Among 9 crystals that contain tin, we look for one with a mean nearest-neighbour distance within 0.02 Å of 3.15 Å. Calculations with LDA in SIESTA are run for one candidate at a time. The following table gives the known mean atomic mass for each candidate.

| candidate | structure | mean atomic mass (u) |
|---|---|---|
| ZnSnO3 | R-3 | 46 |
| CaSn3Te4 | Pm-3m | 113 |
| HfSnSe2S2 | Cm | 87 |
| MgSnO3 | P4mm | 38 |
| GeSnSe4 | C2/m | 85 |
| SnC | P6_3mc | 65 |
| Ge6SnC | P3m1 | 71 |
| SiSn | zinc blende | 73 |
| ZnGe2SnN4 | Cm | 48 |

Among crystals that contain tin, a higher mean atomic mass mostly goes with a larger mean nearest-neighbour distance, according to earlier results. We use this to choose the next candidate.

1. We begin with ZnGe2SnN4. Its mean nearest-neighbour distance comes out as 1.90 Å.
2. This is too low, so the next candidate should have a higher mean atomic mass: CaSn3Te4, with 113 u. It gives 3.14 Å.

Since this result lies within the tolerance, this crystal is the one sought.